Using PBEsol in the unnamed code, I calculated the volume per atom for one candidate at a time, to find which of 13 crystals with the zinc-blende structure reaches 25.04 Å³ within 0.60 Å³.

The table below lists the mean atomic mass of each candidate, which was known beforehand:

```
candidate  mean atomic mass (u)
CdS                       72.23
SiGe                      50.36
AlP                       28.98
CdTe                     120.00
BeTe                      68.31
ZnTe                      96.49
AlAs                      50.95
SiC                       20.05
InP                       72.90
GaP                       50.35
HgTe                     164.09
InSb                     118.29
HgSe                     139.78
```

To choose the next candidate, I relied on earlier results for crystals with the zinc-blende structure: those with a higher mean atomic mass mostly show a larger volume per atom.

For InSb, the first candidate, the result was 34.62 Å³.

As the value was too high, I moved to AlAs, whose mean atomic mass of 50.95 u is lower. It gave 22.84 Å³.

A straight line through the last two results puts the target at a mean atomic mass of about 63.53 u. Of the candidates left, BeTe comes nearest, at 68.31 u, and it gave 22.01 Å³.

Contrary to the rule of thumb, BeTe moved the result away from the target. The mean atomic mass clearly does not decide the matter alone, and the search went on. As the value was too low, I moved to ZnTe, whose mean atomic mass of 96.49 u is higher. It gave 27.90 Å³.

Joining the last two results by a straight line suggests a mean atomic mass of about 82.81 u. I took InP (72.90 u), the nearest of those left, and obtained 25.39 Å³.

That result identifies the crystal I was looking for, and no further candidates were examined.